Finding the right biaxial strain in the (111) plane for a chosen Fermi velocity in Ni3Ge (Cu3Au type)

The aim is to find the biaxial strain in the (111) plane that gives Ni3Ge (Cu3Au type) a Fermi velocity of 1.609 ×10⁵ m/s, within 0.010 ×10⁵ m/s. This is worked out with a series of calculations using MS-PBEl in VASP. The choice is limited to the settings that can actually be calculated, namely -4.5, -3, -1.5 and 0 %.

The first run, at 0 %, gives 1.571 ×10⁵ m/s. The opening run sat at one end of the range of settings, and its value was too low. With only one direction left to explore, we move to -3 %, which produces 1.674 ×10⁵ m/s. The last two runs, joined by a straight line, reach the target at roughly -1.1 %. So the next run is at -1.5 %, the nearest setting available, giving 1.608 ×10⁵ m/s. That is close enough, and the search ends.

The table below lists every run described above, in the order in which they were made.

<table>
<tr><th>strain (%)</th><th>mean Fermi velocity (×10⁵ m/s)</th></tr>
<tr><td>0</td><td>1.571</td></tr>
<tr><td>-3</td><td>1.674</td></tr>
<tr><td>-1.5</td><td>1.608</td></tr>
</table>